### Finding the strain along the line at right angles to a shortest lattice vector under uniaxial stress that gives MoS2 (single layer) a chosen minimum direct gap

The task here is to find the strain along the line at right angles to a shortest lattice vector under uniaxial stress that brings the minimum direct gap of MoS2 (single layer) to 2.07 eV, with a tolerance of 0.01 eV. The answer comes from calculations with HSE06 using VASP 6.6.1. Before these calculations, the structures had been relaxed with another method, PBE. Calculations are available only at the following settings: -1.6, -0.8, 0, +0.8 and +1.6 %.

A first run at 0 % yields 2.15 eV. Too high, then. One result alone does not show the direction, so the next run is at -1.6 %. The result is 2.24 eV. Taking the last two runs and joining them with a straight line, we expect the target at roughly +1.42 %. The closest available setting, +1.6 %, gives 2.07 eV. This lies close enough to the target, and we stop here.